The question was at which pressure the energy of the first bright exciton of CF4 (C2/c) reaches 10.16 eV, to within 0.03 eV. I've tried to answer it with HSE06+BSE calculations in VASP. Bear in mind that the structures were relaxed with a different method, HSE06+D3, before these runs. The calculations can only be run at 0, 1, 2, 3 and 4 GPa.

The first run, at 0 GPa, gave 9.61 eV. The opening run took the setting at one limit of the range and fell short. Every remaining candidate therefore lay on one side, and 1 GPa came next, giving 9.79 eV. A linear estimate from the last two points puts the target at roughly 3.1 GPa, so the next run was at 3 GPa, the closest available setting, giving 10.06 eV. Fitting a straight line to the last two runs points to about 3.7 GPa. The run at 4 GPa, as close to that as the settings allow, gave 10.15 eV. That falls within the tolerance, so no further runs were needed.